For TiW (Cmmm), we want a maximum zone-centre phonon frequency without LO shift of 222 cm⁻¹ (within 1 cm⁻¹) and ask which strain along [001] under uniaxial stress gives it. Calculations with PBE in CP2K were used to find out. The runs were limited to 0, +1.2, +2.4 and +3.6 %, so no other settings were available to us.

We started at 0 % and got 229 cm⁻¹.

The value from the first run, at the extreme setting, was too high. With only one direction left to go, we moved on to +2.4 %. This run gave 222 cm⁻¹.

That is within the tolerance, so the search stops here.